### Searching films that contain tungsten for a chosen surface energy

Target: a surface energy of 3.36 J/m², within 0.05 J/m². The candidates are 10 films that contain tungsten. We run PBE calculations in the unnamed plane-wave code, one crystal after another. We already have mean nearest-neighbour distances for all candidates from earlier calculations. They are listed below.

| candidate | crystal structure | film | mean nearest-neighbour distance (Å) |
|---|---|---|---|
| Ni3W2Si(10-10) | P6_3/mmc | 8.2 Å | 2.4202 |
| W2MoSi6(010) | Fmmm | 15.7 Å | 2.5775 |
| W5Mo(010) | Cmmm | 4.5 Å | 2.6149 |
| MgWO4(010) | P2/c | 5.8 Å | 1.8520 |
| WC(10-10) | wurtzite | 10.8 Å | 2.0025 |
| W2Si3Ge(010) | Amm2 | 9.2 Å | 2.5405 |
| WMoN(110) | P2/m | 7.4 Å | 2.0995 |
| ZrWSi2(010) | Pmc2_1 | 5.0 Å | 2.5276 |
| TaW2(10-10) | CdI2 type | 15.8 Å | 2.6947 |
| TiWCN(11-20) | P3m1 | 8.7 Å | 2.0875 |

In earlier results for films that contain tungsten, candidates whose mean nearest-neighbour distance is larger mostly have a surface energy that is higher. We rely on this when choosing.

The search begins with W2Si3Ge(010), which gives 2.05 J/m². This is too low. So we pick a crystal with a larger mean nearest-neighbour distance: W5Mo(010), at 2.6149 Å. It gives 3.04 J/m². A straight line through the last two points hits the target near a mean nearest-neighbour distance of 2.6389 Å. The best remaining match is TaW2(10-10), at 2.6947 Å. Its result is 3.36 J/m². This crystal meets the target of 3.36 J/m² within the tolerance. We stop here, after three runs.